### Tuning the mean nearest-neighbour distance of SiC (zinc blende) by adjusting the biaxial strain in the (001) plane

Calculations with Tersoff, run in LAMMPS, are used to find the biaxial strain in the (001) plane that brings the mean nearest-neighbour distance of SiC (zinc blende) to 1.859 Å, allowing 0.002 Å either way. Only certain settings are open to the calculations here, namely -2.4, -1.2, 0, +1.2 and +2.4 %.

A first calculation at 0 % comes out at 1.871 Å. So far the value is too high. Since stretching a crystal usually moves its atoms apart, the next setting to try is −1.2 %, which gives 1.860 Å. That lies within the tolerance, and no further runs are needed.